Finding a target Young's modulus among crystals that contain lanthanum

Among 14 crystals that contain lanthanum, the question is which has a Young's modulus of 55.76 GPa, within 6.00 GPa. To answer it, candidates are calculated in turn with CHGNet 0.3.0 in the chgnet package.

Values of the mean nearest-neighbour distance for all candidates, known from earlier calculations, are given here.

| candidate | mean nearest-neighbour distance (Å) |
|---|---|
| La2TiFeO6 (P4/mmm) | 2.1269 |
| LaRh3B (Pm-3m) | 2.3227 |
| La2ScAlO6 (P4/mmm) | 2.0872 |
| La2O3 (P-3m1) | 2.4397 |
| La3Al2FeO9 (P4/mmm) | 2.0652 |
| NaLaTaAlO6 (F-43m) | 2.0817 |
| LaScFeBiO6 (R3) | 2.1107 |
| LaFe2BiO6 (R3) | 2.0872 |
| LaN (rock salt) | 2.6483 |
| LaSb (rock salt) | 3.2647 |
| LaPd3 (Cu3Au type) | 2.9919 |
| K2La2V3O10 (I4/mmm) | 2.0675 |
| LaS (rock salt) | 2.9384 |
| LaP (rock salt) | 3.0054 |

Earlier data on crystals that contain lanthanum show a tendency that helps here. Those with a larger mean nearest-neighbour distance mostly have a lower Young's modulus, and the next candidate is chosen accordingly. First calculated is La2O3, and the result is 49.52 GPa. The value is too low. A smaller mean nearest-neighbour distance should help, so LaRh3B (2.3227 Å) is next. Its result is 55.38 GPa. This is close enough to 55.76 GPa, so this crystal is the answer to the search.